For Zn2CdHgSe4 (P3m1), the aim was to find the biaxial strain in the (0001) plane at which the density came to 6.264 g/cm³, to within 0.010 g/cm³. This was done by calculations with Stillinger-Weber, using LAMMPS 22 Jul 2025. No settings other than 0, +1, +2 and +3 % could be used for the runs.

Starting at +3 %, the calculation gave 6.053 g/cm³.
The current result was too low. As stretching a crystal usually lowers its density, the setting was moved to +2 %, where the value came out at 6.120 g/cm³.
A straight line through the two most recent runs met the target at roughly -0.1 %. Since 0 % was the nearest available setting, it was taken next. It gave 6.262 g/cm³.
This result met the target of 6.264 g/cm³ within the tolerance, which ended the search after three runs.